Which of 14 crystals of space group P2 has a mean nearest-neighbour distance of 2.540 Å, within 0.030 Å? Calculations with PBEsol in Quantum ESPRESSO 7.5, one candidate at a time, can find out. The mean atomic mass of every candidate is already known and is listed below.

| candidate | mean atomic mass (u) |
|---|---|
| ZrTiV4Si12 | 37.8 |
| MgZn2CdSe2S2 | 61.2 |
| TiSiCO6 | 20.4 |
| Y2TaNbO8 | 48.3 |
| TiSiO4 | 23.3 |
| ZrSiO4 | 30.6 |
| Sc2TaNbO8 | 41.0 |
| ZrTiTa4Si12 | 66.7 |
| La2TaNbO8 | 56.6 |
| Al2Ga2Sb2PN | 60.2 |
| YScTa2O8 | 52.0 |
| Ti3GeO8 | 28.7 |
| ZnCdW2O8 | 56.1 |
| TaNbIn2O8 | 52.6 |

For crystals of space group P2, earlier calculations suggest that the mean nearest-neighbour distance is mostly larger when the mean atomic mass is higher. The choice of candidates follows that trend.

First up is TiSiO4, with a result of 1.676 Å. Below the target, then. Next in line is ZrTiTa4Si12, chosen for its higher mean atomic mass of 66.7 u, and it gives 2.560 Å. That matches the target of 2.540 Å, so this crystal is the one sought.